**Selecting a crystal with a set bulk modulus from crystals that contain molybdenum**

The search covers 14 crystals that contain molybdenum and looks for a bulk modulus of 294 GPa within 6 GPa. Each candidate is calculated in turn with PET-MAD-S 1.6 in UPET 0.3.1. Earlier calculations give the volume per atom of each candidate:

```
candidate  structure  volume per atom (Å³)
TaWMoN3           R3                 10.34
Hf2Mo2C3N        R3m                 11.16
PdMoGe        P4/nmm                 15.67
NbPtMo2     P4_2/mmc                 16.08
MoSi2         P6_222                 13.24
WMo3N4          Fmm2                 10.09
W3Mo2Si10       Fmmm                 13.31
HfNbW2Mo2       Imm2                 17.56
TaWMoSi6        Fmm2                 13.62
NbMo            Cmmm                 16.82
HfMoSi          P3m1                 17.73
TaMoAs2       P2_1/m                 17.08
TaWMo4P6        Pmm2                 14.67
Ga2Mo       P6_3/mmc                 16.48
```

Among crystals that contain molybdenum, earlier results show that a larger volume per atom mostly goes with a lower bulk modulus. This guides the choice of candidates.

First, PdMoGe is calculated. Its bulk modulus is 167 GPa. Too low. A candidate with a smaller volume per atom is next, WMo3N4 (10.09 Å³), which gives 291 GPa. The crystal therefore meets the target 294 GPa, which completes the search.